At which thickness of a film with (0001) faces does the minimum direct gap of SiO2 (P3_221) reach 3.98 eV, within 0.01 eV? We answer this with PBEsol calculations in GPAW 26.7.0. Only the settings 5.5, 7.3, 9.1 and 10.9 Å are available, so the search is limited to these values.

At 9.1 Å, the first result is 3.93 eV. Since the value is too low and one run cannot tell the direction, we also run at 7.3 Å. The result is 3.84 eV. The last step made things worse, so the next setting, 10.9 Å, lies on the other side. It gives 3.98 eV. This meets the target of 3.98 eV within the tolerance. The search is complete.